This search determined the pressure at which the mean nearest-neighbour distance of Sc2Ge3Te3Se3 (C2/m) equalled 2.7809 Å within 0.0007 Å, using PBE in the unnamed code. Only the settings 0, 0.5, 1 and 1.5 GPa were open to calculation.

At 1 GPa, the starting point, the result was 2.7761 Å.

0.5 GPa was tried next and gave 2.7809 Å. It had been chosen because the value was too low and because pressure usually brings the atoms closer together. This was within the tolerance, and the search ended.